The task is to find which of 12 crystals of space group Imm2 that contain arsenic has a density of 5.28 g/cm³, within 0.06 g/cm³. Single-candidate runs with PET-OMat-S+D3(BJ) in UPET 0.3.1 are used.

For all candidates the mean atomic mass is available in advance, as listed below.

<table>
<tr><th>candidate</th><th>mean atomic mass (u)</th></tr>
<tr><td>Al3AsP2</td><td>36.30</td></tr>
<tr><td>AlB7As8</td><td>43.88</td></tr>
<tr><td>GaIn2SbAs2</td><td>95.16</td></tr>
<tr><td>Al2GaAs2P</td><td>50.75</td></tr>
<tr><td>Ga3SbAsP</td><td>72.80</td></tr>
<tr><td>Al3Ga2As3P2</td><td>50.71</td></tr>
<tr><td>AlIn2As3</td><td>80.23</td></tr>
<tr><td>AlGa2As2P</td><td>57.87</td></tr>
<tr><td>In3AsP2</td><td>80.22</td></tr>
<tr><td>AlGa6InSb6As2</td><td>90.03</td></tr>
<tr><td>AlGa2Sb2As</td><td>80.81</td></tr>
<tr><td>Ga3In2AsP4</td><td>63.76</td></tr>
</table>

Earlier results for crystals of space group Imm2 that contain arsenic show that those with a higher mean atomic mass mostly have a higher density. This guides the choice of candidates.

The first candidate is GaIn2SbAs2. Its density comes out as 5.53 g/cm³. Above target, so the next choice is AlGa6InSb6As2, with a lower mean atomic mass of 90.03 u. It yields 5.31 g/cm³. This crystal satisfies the tolerance for the target value 5.28 g/cm³, which ends the search after two runs.